This section traces a search for the strain along [001] under uniaxial stress at which the density of Sr2TiNbO6 (P4/mmm) equals 5.344 g/cm³, within 0.005 g/cm³, based on PBE calculations performed in VASP. No settings other than -1.6, -0.8, 0, +0.8 and +1.6 % were considered in the runs.

Starting at 0 %, the result is 5.322 g/cm³. The current value is too low, and the physics offers a clear guide here: stretching a crystal usually lowers its density. Following this, the search turns to -1.6 %, where the value is 5.371 g/cm³. A linear estimate from the last two results places the target near -0.72 %. We therefore run at -0.8 %, the closest available setting, and obtain 5.346 g/cm³. With the result now inside the tolerance, the search ends. It required three runs in all.

The table below lists every run described above, in the order in which it was carried out.

```
strain (%)  density (g/cm³)
0                     5.322
-1.6                  5.371
-0.8                  5.346
```